Using VASP with r2SCAN, runs at several values of the share of In replaced by Al are made until the lattice parameter c of In4BP5 (Cm) is within 0.03 Å of 9.32 Å. Runs are available only at the following settings: 0, 25, 50, 75 and 100 %.

A first run at 100 % yields 9.20 Å. A first run at the edge of the range gave too low a value. There is nothing further out to try, so the search moves inward to 50 %, which yields 9.46 Å. A linear estimate based on the last two runs suggests 77 %. Since 75 % is the nearest setting available, that is where the next run goes. It gives 9.33 Å. That is within the tolerance, so the search ends here.